Search over strain along [0001] under uniaxial stress for the wanted mean nearest-neighbour distance of Ti5AlRuC3 (R3m)

The question for Ti5AlRuC3 (R3m) is at which strain along [0001] under uniaxial stress its mean nearest-neighbour distance reaches 2.2412 Å, within 0.0007 Å. We are answering it with r2SCAN calculations in VASP. For now, the set of settings we can run is limited to 0, +1, +2 and +3 %.

We started at +3 % and got 2.2512 Å. So far the result is too high. Since stretching a crystal usually moves its atoms apart, we moved to +2 % next, and that gave 2.2464 Å.

Drawing a straight line through the last two results puts the target near +0.9 %. We ran the closest available setting, +1 %, and got 2.2415 Å. This meets the target of 2.2412 Å within the tolerance, and the search is finished.

Below is the complete list of runs, kept in the order they were made.

```
strain (%)  mean nearest-neighbour distance (Å)
3                                        2.2512
2                                        2.2464
1                                        2.2415
```